## Searching crystals that contain silicon for a chosen band gap

Using HSE06 in VASP, we calculate the band gap of 13 crystals that contain silicon one at a time until one reaches 6.1 eV, within 0.2 eV. Before these calculations, we relax the crystal structures with r2SCAN. Our starting point is the mean atomic mass of each candidate, listed below.

| candidate | structure | mean atomic mass (u) |
|---|---|---|
| Si3Ge3N8 | P-6 | 29.59 |
| Cu2HgSiTe4 | Pmn2_1 | 108.27 |
| Ba2TiSiO6 | Fm-3m | 44.66 |
| Zn2SiGeSb4 | I-4 | 89.81 |
| ZrSiGe2O6 | Pmm2 | 36.06 |
| Si3GeO8 | P3 | 23.74 |
| Si3GeO8 | Pmmm | 23.74 |
| LuScSi2O7 | C2 | 35.28 |
| AlAgSiTe2Se2 | C2 | 82.30 |
| SiO2 | C2/m | 20.03 |
| Ge2SiN4 | P2_1/m | 32.77 |
| TiSi3O8 | P3m1 | 21.68 |
| CdAg2SiTe4 | I-42m | 108.33 |

Earlier results for crystals that contain silicon show that those with a higher mean atomic mass mostly have a smaller band gap. We use this to guide the choice. We begin the search with SiO2 and obtain 8.0 eV. That is too high, so we turn to a crystal with a higher mean atomic mass: Ba2TiSiO6, with 44.66 u. It gives 3.7 eV. We fit a straight line to the last two results and read off a mean atomic mass of about 30.91 u. Next is Si3Ge3N8, whose mean atomic mass of 29.59 u is closest. It gives 4.9 eV. The value is too low. Next comes TiSi3O8, whose mean atomic mass of 21.68 u is lower, and it gives 6.0 eV. This crystal meets the requirement, and we end the search.